## Adjusting biaxial strain in its plane to set the maximum zone-centre phonon frequency without LO shift of BSb (single layer)

Objective: find the biaxial strain in its plane at which the maximum zone-centre phonon frequency without LO shift of BSb (single layer) reaches 754.7 cm⁻¹ within 4.0 cm⁻¹. Each run is an r2SCAN calculation in GPAW 26.7.0. Runs are available only at the following settings: -1, 0, +1 and +2 %.

Run 1, at 0 %: 724.9 cm⁻¹.

Result too low. To establish the direction, the next run is at -1 %: 754.8 cm⁻¹.

The search is terminated: the tolerance is satisfied after two runs.